### Finding the strain along [0001] under uniaxial stress that gives CdCO3 (R-3c) a chosen volume per atom

Here we search for one setting. What strain along [0001] under uniaxial stress brings the volume per atom of CdCO3 (R-3c) to 11.86 Å³? We accept any result within 0.01 Å³. The runs use SIESTA with optB88-vdW. The available settings are -0.75, 0, +0.75 and +1.5 %. No values in between can be computed here.

The first run is at 0 %. It gives 11.78 Å³.

We are too low at the moment. Recall that stretching a crystal usually gives it more volume. This points us to +1.5 %, which gives 11.85 Å³. That is within the tolerance, so the search ends.